Using G0W0@r2SCAN in VASP, we calculated the minimum direct gap of one candidate at a time, looking among 10 crystals of three elements for a value of 2.63 eV within 0.20 eV. We took the crystal structures as previously relaxed with r2SCAN.

We already had the mean atomic mass for all candidates, as shown in the table.

| candidate | structure | mean atomic mass (u) |
|---|---|---|
| BaCN2 | R-3m | 44.34 |
| TiNiGe | half-Heusler | 59.73 |
| NbTlPt | half-Heusler | 164.12 |
| V2MoO8 | Cmm2 | 29.62 |
| ZnSiO3 | R-3 | 28.29 |
| B5SbAs4 | R3m | 47.55 |
| GaAl3As4 | P-43m | 56.29 |
| CaWO4 | I4_1/a | 47.99 |
| PtSnSe4 | Imma | 104.95 |
| HfPbO3 | cubic perovskite | 86.74 |

The choice was guided by earlier results for crystals of three elements: among them, a higher mean atomic mass mostly came with a smaller minimum direct gap.

Starting with TiNiGe, we found a minimum direct gap of 1.94 eV.

The value lay below the target, so the search moved to a lower mean atomic mass. For B5SbAs4, with 47.55 u, the calculation gave 2.54 eV.

The value was close enough to 2.63 eV, and the search stopped with this crystal.